Using PBE in VASP, I searched for the pressure that brings the density of Li2TaNbO6 (P4/m) to 5.704 g/cm³, within 0.030 g/cm³. The settings are limited to 0, 5, 10 and 20 GPa, so any run has to use one of them.

The first run, at 0 GPa, gave 5.506 g/cm³.

The current value is too low. Pressure raises the density, so I chose 5 GPa as the next setting. It gave 5.685 g/cm³. Since this lies within the tolerance, no further runs were needed. The search took two runs in total.